For 9 crystals that contain scandium, the question is which one has a band gap of 3.514 eV, give or take 0.200 eV. The band gap of each candidate is calculated in turn with PBEsol in GPAW. For the crystal structures, a prior relaxation with PBE was used. For each candidate, the table gives the mean atomic mass, which is known beforehand.

```
candidate       structure  mean atomic mass (u)
Sc2O3                R-3c                 27.58
La2YScO6             P3m1                 50.77
YSc4N5               Immm                 33.88
Sc2Ta2Al3GaSi4         C2                 59.57
Sc4AlInIr2           Pmmm                 88.26
ScGaGeS4            I-4m2                 45.08
ScIn5N6                Cm                 58.59
YScSi2O7               C2                 27.46
YScO3                P3m1                 36.37
```

For crystals that contain scandium, earlier results suggest that the band gap is mostly smaller where the mean atomic mass is higher. Candidates are chosen with this in mind. The first candidate is YScSi2O7, and its band gap comes out as 4.567 eV. Since the value is above the target, a candidate with a higher mean atomic mass is chosen: YScO3, at 36.37 u. Its result is 3.535 eV. The search ends here, since this crystal meets the target of 3.514 eV.